Target: a maximum zone-centre phonon frequency without LO shift of 186.46 cm⁻¹, within 20.00 cm⁻¹, among 14 crystals that contain zirconium. Candidates are run one by one with MACE-MPA-0 in MACE 0.3.16.

The table lists the volume per atom of every candidate, taken from earlier calculations.

| candidate | structure | volume per atom (Å³) |
|---|---|---|
| MgZr2P3Cl | P4/mmm | 20.365 |
| ZrSnPb2O6 | P4mm | 14.752 |
| Zr2HfVN4 | P4mm | 11.452 |
| LiZr2InNi | Cmmm | 18.658 |
| ZrTiSi2 | Pmm2 | 16.566 |
| ZrV3N4 | Cmmm | 9.515 |
| ZrZnB2O6 | R-3 | 10.350 |
| Pr2ZrCoO6 | Fm-3m | 13.031 |
| Zr6C5 | C2/m | 14.374 |
| Zr6ZnSb2 | P-62m | 21.761 |
| Ba3Zr2Te7 | I4/mmm | 37.459 |
| ZrVN2 | P-6m2 | 10.362 |
| ZrTi2NbSi8 | Pmm2 | 15.081 |
| ZrHfO4 | R-3m | 11.160 |

Among crystals that contain zirconium, a larger volume per atom has mostly gone with a lower maximum zone-centre phonon frequency without LO shift in earlier results, and the choice follows this.

1. The search starts with LiZr2InNi, which gives 413.68 cm⁻¹.
2. Too high. Next comes Zr6ZnSb2, with a larger volume per atom of 21.761 Å³, giving 187.23 cm⁻¹.

The match to 186.46 cm⁻¹ identifies this crystal as the one sought. Two runs were made in all.